Among 11 crystals that contain silicon, we searched for one with a minimum direct gap of 6.996 eV, within 0.100 eV, calculating the minimum direct gap with PBE0 in VASP for one candidate at a time. The calculations were carried out on structures relaxed with PBE.

The previously known mean atomic mass of the candidates is tabulated below.

```
candidate,mean atomic mass (u)
TiSi3O8 (C2),22
TiSi2O6 (C2),22
HfSi3O8 (C2/m),33
ZrHfSi2O8 (Cmm2),38
SiO2 (P4_12_12),20
Si3N4 (Fd-3m),20
SiGe5N8 (I-4),36
Li2Ga2SiGe3O12 (P1),30
CdSi2PbO7 (C2),44
TiSi2O6 (C222),22
Si3Ge (Fmm2),39
```

Earlier results for crystals that contain silicon showed that those with a higher mean atomic mass mostly had a smaller minimum direct gap. This trend guided the choice of candidates.

The first candidate was HfSi3O8, with a calculated minimum direct gap of 5.991 eV.

As the result was too low, Li2Ga2SiGe3O12 followed, with a lower mean atomic mass of 30 u. It gave 5.762 eV.

The calculation for Li2Ga2SiGe3O12 departed from the rule of thumb and moved the result away from the target, showing that more than the mean atomic mass mattered. We continued the search. To raise the result, we selected TiSi3O8, whose mean atomic mass of 22 u was lower, and obtained 6.994 eV.

This crystal was accordingly the one sought, and no further candidates were examined after three runs.